The search concerns 11 crystals that contain lithium. The aim is to find one with a mean nearest-neighbour distance of 2.66 Å ± 0.03 Å, calculating the candidates one at a time with AM05 in SIESTA 5.4.2.

For all candidates, the mean atomic mass is known in advance. The values are as follows.

<table>
<tr><th>candidate</th><th>structure</th><th>mean atomic mass (u)</th></tr>
<tr><td>LiGe</td><td>Immm</td><td>40</td></tr>
<tr><td>Li2MoSnO6</td><td>R3</td><td>32</td></tr>
<tr><td>Li2HfMoO6</td><td>R3</td><td>38</td></tr>
<tr><td>LiBi</td><td>P4/mmm</td><td>108</td></tr>
<tr><td>Li2NbBiO6</td><td>Amm2</td><td>41</td></tr>
<tr><td>LiZnAs</td><td>half-Heusler</td><td>49</td></tr>
<tr><td>Na2LiOs2O6</td><td>R-3</td><td>48</td></tr>
<tr><td>LiHS</td><td>Pmc2_1</td><td>13</td></tr>
<tr><td>Li2Au</td><td>I4/mcm</td><td>70</td></tr>
<tr><td>Li2ZnGe</td><td>F-43m</td><td>38</td></tr>
<tr><td>Li3SbS4</td><td>I-43m</td><td>34</td></tr>
</table>

Earlier results for crystals that contain lithium show that those with a higher mean atomic mass mostly have a larger mean nearest-neighbour distance. This guides the choice. Starting with Li2NbBiO6, the result is 1.94 Å. A value below the target calls for a higher mean atomic mass. The choice is Li2Au, whose mean atomic mass is 70 u, and its result is 2.68 Å. The result matches the target of 2.66 Å within the tolerance. This crystal is the one looked for.